**The volume per atom of Ti2CN (R-3m) as a function of biaxial strain in the (0001) plane**

We searched for the biaxial strain in the (0001) plane that brings the volume per atom of Ti2CN (R-3m) to 9.70 Å³ within 0.01 Å³, calculating each setting with CHGNet 0.3.0 in the chgnet package. The available runs are restricted to -3, -2, -1 and 0 %, and intermediate settings were not computed.

The search began at 0 %, where the value is 9.89 Å³. Given that stretching a crystal usually gives it more volume, a value that is too high points toward −1 %, and the run there gave 9.80 Å³. By a linear estimate from the last two results the target lies near −2.1 %, so the next run was at −2 %, the closest available, giving 9.70 Å³. That is close enough to the target, 9.70 Å³, and the search stops here after three runs.